### Finding the share of Se replaced by Te at which PbSe (single layer) reaches a target lattice parameter a

The goal is to find the share of Se replaced by Te that brings the lattice parameter a of PbSe (single layer) to 4.515 Å, with a tolerance of 0.010 Å. Each run is a PBEsol calculation in VASP. You can only run the calculation at the following settings: 0, 25, 50, 75 and 100 %.

The first run, at 0 %, gives 4.332 Å. With 25 %, the next run gives 4.395 Å. This is the only direction left, because the first run used the last setting at one end of the range and its value was too low. Fitting a straight line through the last two runs gives about 73 % for the target. The next run is therefore at 75 %, the nearest available setting, and gives 4.514 Å. This lies within the tolerance of the target, so no further runs are needed.

The table below lists all the runs described above, in the order in which they were made.

```
share replaced (%),a (Å)
0,4.332
25,4.395
75,4.514
```